# A search over the biaxial strain in the (001) plane for a desired minimum direct gap in Si5GeN8 (Pm)

At which biaxial strain in the (001) plane does the minimum direct gap of Si5GeN8 (Pm) come to 3.91 eV, within a tolerance of 0.02 eV? Calculations with PBEsol, carried out in VASP, are used to answer this. Runs were possible at -2, -1, 0, +1 and +2 % only, and the discussion below is confined to these settings.

The first calculation, at 0 %, gives 4.15 eV. Because the value is too high and one run does not show which way to move, a second setting, -1 %, is tried. The result there is 4.21 eV. The last step moved the value in the wrong direction. The next calculation is therefore made on the other side, at +1 %, and gives 4.04 eV. A straight line through the last two results reaches the target at about +2.5 %. The nearest available setting is +2 %, which gives 3.91 eV. The deviation from the target is within the tolerance. The search is accordingly complete after four runs.